The question is which of 17 germanium-doped crystals has a substitution energy of 1.12 eV, within 0.20 eV. The substitution energy is calculated one candidate at a time with PBE in Quantum ESPRESSO 7.5.

The distance to the site's neighbours of each candidate is known from earlier calculations. The values are listed below.

| candidate | crystal structure | defect | mean distance to neighbours (Å) |
|---|---|---|---|
| TiFeO3 | R3c | Ge-doped, cell of 40 atoms | 2.22 |
| GaPt6Bi | P4/mmm | Ge-doped, cell of 32 atoms | 2.80 |
| GaIn3Br3 | Pm-3m | Ge-doped, cell of 28 atoms | 2.97 |
| ScNiSb | half-Heusler | Ge-doped, cell of 24 atoms | 2.60 |
| Al4P3N | P-43m | Ge-doped, cell of 32 atoms | 2.44 |
| Al2GaInO6 | R3 | Ge-doped, cell of 40 atoms | 1.97 |
| AlGaPN | R3m | Ge-doped, cell of 28 atoms | 1.93 |
| AlBAs2 | R3m | Ge-doped, cell of 28 atoms | 2.57 |
| MgSiO3 | Imm2 | Ge-doped, cell of 30 atoms | 1.90 |
| ScInO3 | R32 | Ge-doped, cell of 40 atoms | 2.18 |
| SiO2 | P4_12_12 | Ge-doped, cell of 24 atoms | 1.75 |
| GaN | wurtzite | Ge-doped, cell of 36 atoms | 2.29 |
| CaAlF5 | C2/c | Ge-doped, cell of 28 atoms | 2.01 |
| YScInN3 | Imm2 | Ge-doped, cell of 30 atoms | 2.38 |
| MgAl | R-3m | Ge-doped, cell of 32 atoms | 3.04 |
| GaIn2As2P | P3m1 | Ge-doped, cell of 24 atoms | 2.55 |
| ScBO3 | R-3c | Ge-doped, cell of 40 atoms | 1.81 |

Among germanium-doped crystals, a larger distance to the site's neighbours mostly goes with a lower substitution energy. The search uses this rule to choose the next candidate.

The search begins with Ge-doped Al2GaInO6, which gives a substitution energy of 5.23 eV. The target is lower than this result. A candidate with a larger distance to the site's neighbours is therefore chosen. Ge-doped GaPt6Bi, at 2.80 Å, gives 0.75 eV. A straight line through the last two results puts the target at a distance to the site's neighbours of about 2.73 Å. Of the crystals left, Ge-doped ScNiSb comes nearest with 2.60 Å, and it gives 0.65 eV. Contrary to expectation, Ge-doped ScNiSb moved the result away from the target. The distance to the site's neighbours is only a rough guide. As the result falls short of the target, we turned to Ge-doped GaIn2As2P, whose distance to the site's neighbours is smaller (2.55 Å). The calculated value is 1.00 eV. The tolerance is met by this crystal. The search took four runs in total.